The candidates are 14 crystals that contain scandium, and the target is an effective electron mass of 0.41 mₑ, within 0.09 mₑ. Calculations with PBEsol in VASP 6.6.1 treat them one at a time. Earlier calculations give the minimum direct gap of each candidate, listed in the table below.

```
candidate   structure  minimum direct gap (eV)
Sc2ZnSiO6      P2_1/c                      4.3
Sc3Si2N3O4      I-4m2                      2.3
LiScO2           Pnma                      4.3
Sc5InN6         P-6m2                      1.4
LiScTe2           R3m                      1.8
YScAlN3            Cm                      0.6
SrSc2ZrO6         R32                      3.1
Sc2AlGaN4         R3m                      1.4
CaLaScO4         I4mm                      2.3
La2ScInO6      P4/mmm                      2.3
LuSc2AlO6       P-6m2                      3.5
La3ScO6            Cm                      3.6
Sc6AlInN8       P-42m                      2.2
LiScHf2O6        Pmm2                      3.5
```

Earlier results for crystals that contain scandium show that those with a larger minimum direct gap mostly have a larger effective electron mass, and this guides the choice of candidates.

For Sc2ZnSiO6, the first candidate, the result is 2.09 mₑ. This is too high, so a crystal with a smaller minimum direct gap is next: Sc6AlInN8, with 2.2 eV. It gives 0.38 mₑ. This is the crystal that matches 0.41 mₑ, found after two runs.